The question is at which biaxial strain in the (001) plane the strain normal to the plane of AlInAsN (Pmm2) equals 0.85 %, to within 0.20 %. It is answered by PBE calculations carried out in Quantum ESPRESSO 7.5. Runs are available only at the following settings: -1.5, -0.75, +0.75 and +1.5 %.

The initial calculation at +0.75 % yields -0.78 %. Because a crystal that is stretched in a plane usually gets thinner across it, and the value obtained so far is too low, the search moves to -0.75 %. This run gives 0.77 %. The search is terminated: the tolerance is satisfied after two runs.